The task is to find the thickness of a hydrogen-capped film with (001) faces at which the electron affinity of Si (diamond) reaches 3.95 eV, within 0.03 eV. We answer this with LDA calculations in CP2K. Runs are limited to 5.4, 8.2, 10.9 and 13.6 Å, and no other setting can be chosen.

The search begins with a run at 5.4 Å, which gives 3.47 eV. With the first result too low and the first setting already at the edge of the range, there is only one direction left to search. Running 8.2 Å next gives 3.77 eV.

We moved in the right direction but are not there yet. Going further, to 10.9 Å, gives 3.93 eV. That is close enough to 3.95 eV to fall within the tolerance, and the search stops after three runs.

All runs described so far are summarized below, listed in the order they were performed.

```
thickness (Å)  electron affinity (eV)
5.4                              3.47
8.2                              3.77
10.9                             3.93
```